# Screening crystals of space group Cm by minimum direct gap

Our aim was to identify, among 11 crystals of space group Cm, a crystal with a minimum direct gap of 3.15 eV to within 0.08 eV. Each candidate's minimum direct gap was calculated in turn with PBE in VASP 6.6.1. Earlier calculations have already given the formation energy for every candidate, and these values are collected in the following table.

```
candidate    formation energy (eV/atom)
YSc4Al2InN8                     -1.2594
AlGa2N3                         -0.7754
Cd4Te3Se                        -0.4860
Mg2Zn2TeSe3                     -0.8817
Mg3Cd5Te8                       -0.6124
KAgN2O4                         -0.5637
Ge4SN4O                         -0.3042
MgZnAl4O8                       -2.6606
Hf4SN4O                         -1.7756
ZrSiN2O                         -1.7259
MgSnBi2O6                       -1.5987
```

Among crystals of space group Cm, a higher formation energy has generally gone together with a smaller minimum direct gap in earlier results, so the search was steered accordingly.

For YSc4Al2InN8, the first candidate, the minimum direct gap turned out to be 2.36 eV. Since the value lay below the target, the next candidate was Hf4SN4O, which has a lower formation energy of -1.7756 eV/atom, and its calculation returned 3.19 eV. This brought the search to an end after two runs: Hf4SN4O gives 3.19 eV, as close to 3.15 eV as required.